This section looks for the biaxial strain in the (0001) plane that gives SiC (wurtzite) a minimum direct gap of 4.51 eV, within 0.01 eV. All runs use r2SCAN in Quantum ESPRESSO 7.5. The crystal structures had been relaxed with PBEsol before these calculations. Calculations are available only at -1, -0.5, 0, +0.5 and +1 %.

The search starts at 0 %. The result is 4.44 eV. This is below the target. A second point is needed to see the trend. At +1 % the value is 4.29 eV. The straight line through the last two points gives -0.47 %. The nearest possible setting is -0.5 %. There the value is 4.51 eV. This is within the tolerance. The search ends here.